Here 10 crystals of four elements are screened for an electronic permittivity of 3.259, within 0.200. The electronic permittivity of each candidate is computed separately with r2SCAN+D3(BJ)-ATM in the unnamed code. Structural relaxation preceded these calculations and was done with r2SCAN. Earlier calculations give the minimum direct gap of every candidate. These values are collected in the table below.

| candidate | structure | minimum direct gap (eV) |
|---|---|---|
| AlGaIn2P4 | Cm | 1.7 |
| Si2GeSnO8 | P1 | 3.9 |
| Sr2ZrTiO6 | I4/m | 3.1 |
| Mg2GeSnO6 | C2/m | 3.2 |
| BaZnSO | Cmcm | 3.0 |
| La2SiGeO7 | Cm | 4.9 |
| Mg2TiGeO6 | C2/m | 2.9 |
| Ga2SiGeO7 | Cm | 3.6 |
| BaCdSO | Cmcm | 2.2 |
| Al2Ga2As3P | P-4m2 | 1.6 |

Among crystals of four elements, a larger minimum direct gap mostly goes with a lower electronic permittivity, as earlier results show. The search uses this to choose the next candidate.

Beginning with Sr2ZrTiO6, the calculated electronic permittivity is 4.841. Since the result lies above the target, a crystal with a larger minimum direct gap is taken next: Si2GeSnO8, at 3.9 eV, which gives 2.588. A straight line through the last two results puts the target at a minimum direct gap of about 3.7 eV. Of the crystals left, Ga2SiGeO7 comes nearest (3.6 eV) and gives 3.321. With this result, the target of 3.259 is met within the tolerance. The crystal sought has thus been found.